Question: at which biaxial strain in the (001) plane does the mean nearest-neighbour distance of ZrTa3C4 (C2/m) reach 2.2311 Å, within 0.0006 Å? I answer it with PBEsol calculations in VASP. My calculations are restricted to -0.5, 0, +0.5 and +1 %, so the answer has to come from those runs.

Run 1, at 0 %, gives 2.2253 Å.

The last result is too low, and stretching a crystal usually moves its atoms apart. I therefore chose +0.5 % as the next setting. Result: 2.2294 Å.

The step went the right way but fell short. At +1 %, further on, I get 2.2314 Å.

The result matches the target of 2.2311 Å closely enough, so I end the search.

For exactly 2.2311 Å, interpolation between the runs gives a setting of about +0.925 %.